## Finding a suitable work function among films with (11-20) faces that contain selenium

Using PBE in GPAW, we calculate the work function of 10 films with (11-20) faces that contain selenium one at a time until one reaches 4.94 eV, within 0.05 eV. Each candidate's mean nearest-neighbour distance is known from earlier calculations. These values are shown below.

```
candidate	crystal structure	film	mean nearest-neighbour distance (Å)
NaCr2CuSe4(11-20)	–	8 Å, Cu at the surface	2.4223
PtTeSe(11-20)	P3m1	7.8 Å	2.5387
FeCuSe2(11-20)	P3m1	5.9 Å	2.3395
FeAuSe2(11-20)	R3m	4.1 Å	2.4272
Sn2SeS(11-20)	R-3m	6.3 Å	2.8090
Cd2SeS(11-20)	R-3m	6.0 Å	2.7268
Pb3Te2Se(11-20)	P-3m1	6.8 Å	3.0962
Pb2TeSe(11-20)	R-3m	6.8 Å	3.0721
Mg2GeSe3(11-20)	P-3m1	5.9 Å	2.6943
Sc2Te2Se(11-20)	P-6m2	6.5 Å	2.7129
```

Earlier results for films with (11-20) faces that contain selenium show that those with a larger mean nearest-neighbour distance mostly have a smaller work function. This trend guides the choice among the candidates. For Pb3Te2Se(11-20), the first candidate, the calculated work function is 4.40 eV. Being below the target, this result leads us to Sn2SeS(11-20), which has a smaller mean nearest-neighbour distance of 2.8090 Å. The calculation returns 4.17 eV. For Sn2SeS(11-20), the value moved the wrong way despite its mean nearest-neighbour distance, which shows that other factors play a part. The search goes on. Since the value is too low, we move to a crystal with a smaller mean nearest-neighbour distance, namely FeCuSe2(11-20) at 2.3395 Å. Its result is 5.31 eV. A linear estimate from the last two results suggests a mean nearest-neighbour distance near 2.4919 Å. The closest remaining candidate is PtTeSe(11-20), with 2.5387 Å, which yields 4.93 eV. This crystal is therefore the one being looked for, and the search stops.